For WMoS4 (single layer), the biaxial strain in its plane giving a mean nearest-neighbour distance of 2.4021 Å, within 0.0006 Å, is located through MACE-MPA-0+D3(BJ) calculations in MACE 0.3.16. The answer must come from runs at -1, -0.5, 0, +0.5 and +1 %, since these are the only settings that can be computed.

Run 1 is at 0 %: 2.4065 Å.

The current value is too high, and stretching a crystal usually moves its atoms apart. The search therefore moves to -1 %. The result there is 2.4008 Å.

The runs at -1 % and 0 % bracket the target. At -0.5 %, between them, the result is 2.4036 Å.

Look at -1 % and -0.5 %. No other setting lies between them. The target of 2.4021 Å falls between their results. But both results miss the tolerance. So the search ends with -1 % as the closest, at 2.4008 Å. Drawing a straight line between the two results gives about -0.77 %.